The task was to find, among 14 crystals that contain boron, one whose formation energy was -0.58 eV/atom within 0.08 eV/atom. Candidates were calculated one at a time with PBE in VASP.

Below is the mean atomic mass of each candidate, which was known before the search.

| candidate | structure | mean atomic mass (u) |
|---|---|---|
| ErCoB4 | Pbam | 45 |
| YSc4B2N7 | Cm | 28 |
| YCo4B | P6/mmm | 56 |
| Cr2IrB2 | Pnnm | 64 |
| SrLiB3S6 | Cc | 29 |
| Ti3Mn2Al2B3 | R-3m | 34 |
| ScBO3 | R-3c | 21 |
| Sc2Co7B3 | P6/mmm | 45 |
| Y4Ga3BN8 | Pm | 43 |
| Co3Cu6Pt3B5 | P-62m | 70 |
| NaBO2 | Amm2 | 16 |
| Cr23B2C4 | Imm2 | 44 |
| AuBO2 | R-3m | 60 |
| ZrV3Ru2B | Fd-3m | 65 |

Earlier results for crystals that contain boron showed that those with a higher mean atomic mass mostly had a higher formation energy, and this guided the choice. The first candidate was YSc4B2N7, with a formation energy of -1.23 eV/atom. The result was below the target, so Y4Ga3BN8 came next, at a higher mean atomic mass of 43 u. It gave -0.79 eV/atom. Too low: the next choice was ErCoB4, whose mean atomic mass was higher at 45 u. The result was -0.62 eV/atom. This crystal was the one sought, which ended the search.